## Maximum zone-centre vibration frequency of Pt3Ge2 (Cmcm) as a function of share of Ge replaced by Si

For Pt3Ge2 (Cmcm), we look for the share of Ge replaced by Si at which the maximum zone-centre vibration frequency equals 254.1 cm⁻¹ within a tolerance of 5.0 cm⁻¹. The answer is found by running MACE-MPA-0 calculations in MACE at several settings. The settings available for runs are 25, 50, 75 and 100 %, and each run uses exactly one of them.

Starting at 50 %, the value obtained is 334.4 cm⁻¹.

The result is too high, but one run cannot show which way the setting should change, so the next calculation is done at 100 %. It gives 358.9 cm⁻¹.

That step moved away from the target. The search therefore turns to the other side, and the run at 25 % yields 254.2 cm⁻¹.

This is within the tolerance of the target, so the search ended here after three runs.